This memo reports a search for the biaxial strain in the (001) plane at which NiCu (P4/mmm) has a Fermi velocity of 3.350 ×10⁵ m/s, to within 0.020 ×10⁵ m/s. All runs use r2SCAN in the unnamed plane-wave code. Runs are available only at -2.4, -1.6, -0.8 and 0 %.

Starting at −2.4 % yields 3.448 ×10⁵ m/s. Too high at the extreme setting means every candidate left lies on one side of it. The next run uses −1.6 % and returns 3.388 ×10⁵ m/s. A straight line through the last two runs reaches the target at about −1.09 %. The nearest available setting is −0.8 %, which gives 3.309 ×10⁵ m/s. Result of the search: no setting found. The target, 3.350 ×10⁵ m/s, falls between the values for the neighbouring settings −1.6 % and −0.8 %, and neither is close enough. −1.6 % is nearer, at 3.388 ×10⁵ m/s. Interpolating linearly, the target would be reached at about −1.22 %.